The task here is to find, among 9 films with (001) faces, a crystal whose ionisation energy is 7.425 eV within 0.100 eV. Each candidate is calculated in turn with r2SCAN in VASP.

Earlier calculations provide the band gap of every candidate. These values are collected in the following table.

| candidate | crystal structure | film | band gap (eV) |
|---|---|---|---|
| BaO(001) | rock salt | 8.4 Å | 2.42 |
| Ga2O3(001) | C2/m | 5.6 Å | 2.01 |
| KTcO4(001) | I4_1/a | 9.4 Å | 3.80 |
| CaBr2(001) | rutile | 11.0 Å | 4.93 |
| LiNbO3(001) | C2/c | 9.8 Å | 3.22 |
| RbBSe3(001) | P2_1/c | 11.9 Å | 1.89 |
| TiO2(001) | rutile | 4.4 Å | 1.74 |
| MgC2(001) | I4/mmm | 14.1 Å | 2.46 |
| SiGeO4(001) | P2_1/c | 9.4 Å | 3.34 |

Earlier results for films with (001) faces show that those with a larger band gap mostly have a higher ionisation energy. We use this to guide the choice among the candidates.

We begin with KTcO4(001), whose ionisation energy comes out at 7.944 eV. To bring the value down, the next candidate is SiGeO4(001), with a smaller band gap, namely 3.34 eV. Its result is 7.485 eV. Since the result falls within the tolerance, the search ends with this crystal.